### Exercise: screening crystals that contain germanium for a target net spin moment per atom

We are given 12 crystals that contain germanium. We look for one whose net spin moment per atom equals 0.30 μB to within 0.06 μB. Each candidate is calculated separately with PBE+U in VASP.

The table lists the volume per atom of each candidate. These values come from earlier calculations.

| candidate | volume per atom (Å³) |
|---|---|
| V2FeGe2O8 (P2_1/c) | 12.1 |
| Eu2RuGe3 (P6_3/mmc) | 23.2 |
| VTlGe2O6 (C2/c) | 13.6 |
| Sr3Ni2Ge4O14 (C2) | 13.8 |
| EuFe4Ge2 (P4_2/mnm) | 15.8 |
| Ca5Co3Ge4O16 (P-1) | 13.6 |
| GdZn2Ge (Pnma) | 19.8 |
| Eu2Co3Ge5 (Ibam) | 17.4 |
| CoNi3Ge2O8 (Pmc2_1) | 11.1 |
| EuPt2Ge2 (P2_1/c) | 20.0 |
| TiNi4GeO8 (F-43m) | 10.4 |
| CaMnGeO4 (Pnma) | 13.9 |

Earlier results for crystals that contain germanium show a trend. Those with a larger volume per atom mostly have a larger net spin moment per atom. We use this to guide the choice.

1. We start with EuPt2Ge2. The calculation gives 1.41 μB.
2. The last result lies above the target. We pick CaMnGeO4, since its volume per atom of 13.9 Å³ is smaller. Its result is 0.00 μB.
3. A linear estimate from the last two results suggests a volume per atom of about 15.2 Å³. Among those left, EuFe4Ge2 is nearest, at 15.8 Å³. Its result is 0.27 μB.

That is close enough to 0.30 μB. This crystal is our answer.